The biaxial strain in the (001) plane required for a given volume per atom of CoGe (C2/m)

For CoGe (C2/m), the biaxial strain in the (001) plane is sought at which the volume per atom equals 12.613 Å³, within 0.020 Å³. Calculations with LDA, carried out in the unnamed plane-wave code, provide the answer. Only the settings 0, +0.8, +1.6 and +2.4 % are accessible to calculation.

A first calculation at 0 % yields 12.479 Å³.

At this stage the result is too low. It is known that stretching a crystal usually gives it more volume, and the search therefore moves to +1.6 %, where the value is 12.755 Å³.

A straight line through the last two runs reaches the target at about +0.78 %. The nearest available setting is +0.8 %, which gives 12.616 Å³.

It agrees with the target of 12.613 Å³ within the tolerance, which concludes the search.

For reference, every run is collected below in the order of execution.

| strain (%) | volume per atom (Å³) |
|---|---|
| 0 | 12.479 |
| 1.6 | 12.755 |
| 0.8 | 12.616 |